For Mo2TeS3 (single layer), we searched for the share of S replaced by Se yielding a lattice parameter b of 5.674 Å within 0.010 Å, with each run calculated at the PBE level in CP2K. Runs can be carried out only at 0, 33.3, 66.7 and 100 %, with no intermediate settings.

The search starts at 66.7 % with a result of 5.824 Å. With the value above the target and only one point available, we added a run at 0 %, which yields 5.669 Å. The result lies close enough to 5.674 Å to fall within the tolerance, and no further runs are needed. Interpolated between the runs, the setting giving precisely 5.674 Å lies at about 2.2 %.